For FeNi (P4/mmm), the pressure is adjusted until the calculated density lies within 0.02 g/cm³ of 8.50 g/cm³. All runs use PBE in GPAW 26.7.0. The set of permitted settings is restricted to 0, 3, 6 and 9 GPa.

A first calculation at 9 GPa returns 8.76 g/cm³.
The setting 6 GPa is chosen next, since the value so far is too high and pressure raises the density. The calculation at 6 GPa gives 8.64 g/cm³.
A straight line through the last two runs reaches the target at about 2.5 GPa. The nearest available setting is 3 GPa, which gives 8.51 g/cm³.
The deviation from 8.50 g/cm³ is within the tolerance. The search is complete after three runs.